Question: which share of Fe replaced by Mn brings the lattice parameter b of Fe2CoNi2 (Cm) to 2.5237 Å, within 0.0020 Å? Method: PBE in the unnamed code. Runs are available only at 0, 7.14, 16.67 and 25 %.

Starting at 0 % gives a value of 2.5041 Å.

An extreme setting was tried first. The value it gave was too low. Only one direction is left open. With 7.14 %, the value is 2.5094 Å.

A linear estimate from the last two runs puts the target near 26.4 %. The run is made at 25 %, the closest available setting. The result is 2.5300 Å.

The next setting comes from a straight line through the last two runs, which gives about 19.5 %. The nearest available choice is 16.67 %. The run there gives 2.5191 Å.

The target of 2.5237 Å is bracketed by 16.67 % and 25 %. These are adjacent settings. Neither result lies within the tolerance. 16.67 % gives the closest value, 2.5191 Å. On a straight line between the two, the target is reached at about 20.2 %.